Let us find, among 13 crystals that contain barium, one whose bulk modulus is 111 GPa within 4 GPa. We calculate the candidates one by one with SevenNet-0 in SevenNet.

From earlier calculations we already know the formation energy of every candidate:

<table>
<tr><th>candidate</th><th>formation energy (eV/atom)</th></tr>
<tr><td>BaSrNb2O6 (Fm-3m)</td><td>-2.796</td></tr>
<tr><td>Ba2HfPbO6 (P4/mmm)</td><td>-2.573</td></tr>
<tr><td>Ba3In2Sb4 (C2/m)</td><td>-0.795</td></tr>
<tr><td>Ba3HfTi2O9 (P-3m1)</td><td>-3.221</td></tr>
<tr><td>Ba2HfTaO6 (Fm-3m)</td><td>-3.143</td></tr>
<tr><td>BaSrIrO4 (I4mm)</td><td>-1.928</td></tr>
<tr><td>Ba3Zr2NbO9 (P4/mmm)</td><td>-3.111</td></tr>
<tr><td>BaHf2PbO6 (P4/mmm)</td><td>-2.998</td></tr>
<tr><td>BaNb2PbO6 (P4/mmm)</td><td>-2.385</td></tr>
<tr><td>BaZrO2 (R3m)</td><td>-2.379</td></tr>
<tr><td>BaSrHfTiO6 (F-43m)</td><td>-3.275</td></tr>
<tr><td>Ba2Cu3AgO4 (C2/m)</td><td>-1.327</td></tr>
<tr><td>BaSrZrNbO6 (P4mm)</td><td>-3.004</td></tr>
</table>

For crystals that contain barium, earlier results show the formation energy and the bulk modulus mostly moving in opposite directions, so a higher formation energy suggests a lower bulk modulus. That guides our choice.

Our first calculation is for BaSrNb2O6, and it gives a bulk modulus of 169 GPa. That's above the target. Next is Ba2Cu3AgO4, whose formation energy is higher at -1.327 eV/atom, and it gives 62 GPa. A linear estimate from the last two results suggests a formation energy of roughly -2.000 eV/atom. We take BaSrIrO4, whose formation energy of -1.928 eV/atom is nearest, and get 109 GPa. So this crystal is the one we were looking for.